Task: among 11 crystals that contain ruthenium, find one with a degree of spin polarisation near the Fermi level of 36 % (tolerance 4 %). Method: PBEsol, in VASP 6.6.1, one candidate per run. Candidates and their known mean atomic mass:

```
candidate	mean atomic mass (u)
CaZrRuPbO6 (F-43m)	53.6
CoNiRu (P2_1/m)	72.9
SrHfRu2O6 (Fm-3m)	56.4
CoNiRu (Cm)	72.9
Ru2Ge3 (I4/mmm)	84.0
CrCoRuSi (F-43m)	60.0
CoRu2 (P-3m1)	87.0
LaScRuBiO6 (R3)	59.0
CoNi2Ru (P-6m2)	69.3
Mn3PtRu2Sb3 (P3m1)	103.0
HfCrRuN3 (I4mm)	62.3
```

In earlier results for crystals that contain ruthenium, the degree of spin polarisation near the Fermi level is mostly lower where the mean atomic mass is higher. This is used to select among the candidates.

First candidate: HfCrRuN3, with a degree of spin polarisation near the Fermi level of 59 %. The result exceeds the target. Next: CoNiRu (P2_1/m), whose mean atomic mass is higher (72.9 u). Result: 16 %. The last two results, joined by a straight line, place the target near a mean atomic mass of 68.0 u. CoNi2Ru, with 69.3 u, comes nearest and gives 36 %. The target is 36 %, and this crystal meets it. Total: three runs.